## The maximum zone-centre phonon frequency without LO shift across crystals of four elements: a search for a set value

The aim is to identify, among 11 crystals of four elements, a crystal whose maximum zone-centre phonon frequency without LO shift is 750.20 cm⁻¹ within 20.00 cm⁻¹. Candidates are calculated sequentially with PBEsol, using Quantum ESPRESSO. The candidates and their mean nearest-neighbour distance, known from earlier calculations, are as follows.

| candidate | structure | mean nearest-neighbour distance (Å) |
|---|---|---|
| Sc2Al3InN6 | P-3m1 | 2.1191 |
| LiAgPtSn | F-43m | 2.7650 |
| ZnCd3SeS3 | R3m | 2.4229 |
| V2SiS2N2 | P-6m2 | 2.0609 |
| InCdAsS | R3m | 2.5573 |
| BaCaTi2O6 | P4mm | 2.0537 |
| HfTiPb2O6 | Pmm2 | 2.0390 |
| TiZnGaIr | F-43m | 2.6386 |
| Sc2AlGaN4 | P3m1 | 1.9746 |
| ZnAg2SnS4 | I-42m | 2.3883 |
| Ba2MgWS6 | Fm-3m | 2.5810 |

Among crystals of four elements, a larger mean nearest-neighbour distance has in earlier results mostly gone with a lower maximum zone-centre phonon frequency without LO shift, and the choice is made accordingly. ZnCd3SeS3 is calculated first. Its maximum zone-centre phonon frequency without LO shift is 287.56 cm⁻¹. As the result lies below the target, Sc2AlGaN4 is chosen next for its smaller mean nearest-neighbour distance of 1.9746 Å. It yields 739.51 cm⁻¹. This meets the target within the tolerance, and the crystal sought is thus identified.